Target: a minimum direct gap of 4.4 eV, give or take 0.3 eV. Candidates: 11 crystals that contain calcium. Method: GLLB-SC in GPAW, one crystal per run. All structures were first relaxed with HSE06. The calculations here then started from them. For each candidate we already have the mean atomic mass:

```
candidate,mean atomic mass (u)
CaO (rock salt),28
SrCa2AsN (P4/mmm),51
SrCa2PN (P4/mmm),43
Ca2SiO4 (I4/mmm),25
CaPb2O5 (C2/c),67
CaSnO3 (cubic perovskite),41
CaCu2O2 (I4_1/amd),40
Ca2SiSnP4 (I-4),44
CaF2 (fluorite),26
CaSi2O5 (C2/c),22
CaSe (CsCl type),60
```

The choice is guided by earlier results for crystals that contain calcium, in which a higher mean atomic mass mostly meant a smaller minimum direct gap. Ca2SiO4 first. Its minimum direct gap is 8.7 eV. The result is above the target, so we move to a higher mean atomic mass. CaSnO3 has 41 u and gives 4.9 eV. The last two results, on a straight line, point to a mean atomic mass of about 43 u. SrCa2PN is closest with 43 u and gives 1.9 eV. So this is where the search stops. Going by the results so far and the rule we used to pick candidates, the crystal we want should have a mean atomic mass between 41 u and 43 u. None of the untried candidates falls in that range. The closest we got was CaSnO3's, at 4.9 eV.